A target defect formation energy among aluminium vacancies

Sought: a crystal among 11 aluminium vacancies with a defect formation energy of 4.072 eV, to within 0.200 eV. Calculations use r2SCAN in VASP 6.6.1, one candidate after another.

Earlier calculations give the maximum shift of a host atom of each candidate, as listed below.

| candidate | crystal structure | defect | max. shift of a host atom (Å) |
|---|---|---|---|
| AlNi3 | Cu3Au type | Al vacancy, cell of 31 atoms | 0.035 |
| Al2Pd3 | I4/mmm | Al vacancy, cell of 24 atoms | 0.069 |
| TiTaNbAl9 | Fmm2 | Al vacancy (next to 8 Al, 2 Ta and 2 Ti), cell of 35 atoms | 0.161 |
| Al10WMo | P312 | Al vacancy (site 3 of 5), cell of 35 atoms | 0.130 |
| Ta3Al5 | P4/mmm | Al vacancy (next to 8 Al and 4 Ta), cell of 31 atoms | 0.058 |
| AlCu | C2/m | Al vacancy (next to 6 Al and 6 Cu), cell of 29 atoms | 0.132 |
| Al3In3Sb4As2 | P3m1 | Al vacancy (site 2 of 3), cell of 47 atoms | 0.432 |
| Al4GeO8 | C2/m | Al vacancy (4-fold site), cell of 25 atoms | 0.270 |
| Al4BAs5 | R3m | Al vacancy (site 4 of 4), cell of 29 atoms | 0.246 |
| Al4PN3 | P3m1 | Al vacancy (site 3 of 4), cell of 31 atoms | 0.332 |
| AlBAs2 | I2_12_12_1 | Al vacancy (site 2 of 2), cell of 31 atoms | 0.252 |

Within aluminium vacancies, maximum shift of a host atom and defect formation energy mostly rise together in earlier results, with a larger maximum shift of a host atom giving a higher defect formation energy. This guides which candidate comes next.

The first candidate is the Al vacancy in Al2Pd3, and its defect formation energy comes out as 2.324 eV.

Since the value is too low, the Al vacancy in AlCu follows, with its larger maximum shift of a host atom of 0.132 Å. The result is 1.171 eV.

The result for the Al vacancy in AlCu moved away from the target, against the rule of thumb, so maximum shift of a host atom is not all that counts. The search goes on. Since the value is too low, the Al vacancy in Al4BAs5 follows, with its larger maximum shift of a host atom of 0.246 Å. The result is 4.157 eV.

Its result matches the target of 4.072 eV within the tolerance, and the search stops after three runs.